**Crystals that contain arsenic with a specified density**

Target: density = 4.19 g/cm³ ± 0.10 g/cm³. Candidates: 10 crystals that contain arsenic. Method: PBEsol in the unnamed code, one candidate per run. Values of mean atomic mass, already known for all candidates, are as follows.

```
candidate           mean atomic mass (u)
GaAlAs2 (P4/mmm)                      62
Al4GaAs4P (R3m)                       51
AlAuAsBr (Cc)                         95
Mg4As2Se (P-6m2)                      47
AlGa3SbAs2P (Cm)                      67
V3Ga3As8 (P-6)                        69
K4CdAs2 (R-3m)                        60
In3As2P (Pmm2)                        88
Al4Ga4As5N3 (Pm)                      50
Al2Ga4As3P3 (P3m1)                    54
```

Among crystals that contain arsenic, a higher mean atomic mass has in earlier results mostly gone with a higher density. The choice of candidates follows this rule.

GaAlAs2 is calculated first. Its density is 5.57 g/cm³. The result exceeds the target. The next candidate has a lower mean atomic mass: Mg4As2Se (47 u), giving 2.86 g/cm³. A linear estimate gives about 54 u for the mean atomic mass required. Among the candidates not yet calculated, Al2Ga4As3P3 is closest at 54 u. Its result is 4.20 g/cm³. This is the crystal sought. The search is complete after three runs.